To identify which of 15 crystals of three elements reaches a mean nearest-neighbour distance of 3.095 Å within 0.040 Å, the mean nearest-neighbour distance is calculated candidate by candidate with LDA as implemented in CP2K.

Known values of the mean atomic mass for the candidates are collected in the following table.

```
candidate	mean atomic mass (u)
PbTiO3 (P4mm)	60.6
La2GeI2 (R-3m)	120.8
Al6AsP5 (P3m1)	32.6
Zn6CdO7 (R3m)	44.0
GaInO3 (Cm)	46.5
GaInSe2 (P-3m1)	85.6
Al2CoO4 (spinel)	25.3
Mg2SeS (R3m)	39.9
LaNiCu4 (Cmmm)	75.3
Si5Ge6Sn (Pmm2)	57.9
YCuO2 (P6_3/mmc)	46.1
ScBiO3 (P4mm)	60.4
Ca3AsCl3 (Pm-3m)	43.1
NiSiH6 (P4/mmm)	11.6
AlIn2P3 (P3m1)	58.3
```

Earlier results indicate that, within crystals of three elements, the mean nearest-neighbour distance mostly rises with the mean atomic mass: those with a higher mean atomic mass have a larger mean nearest-neighbour distance. The search was directed on this basis. Calculation of PbTiO3 as the first candidate yields 1.982 Å. The value is too low, and La2GeI2, having a higher mean atomic mass of 120.8 u, is therefore examined. It gives 3.121 Å. The target of 3.095 Å is reached within the tolerance, and the search was completed after two runs with this crystal.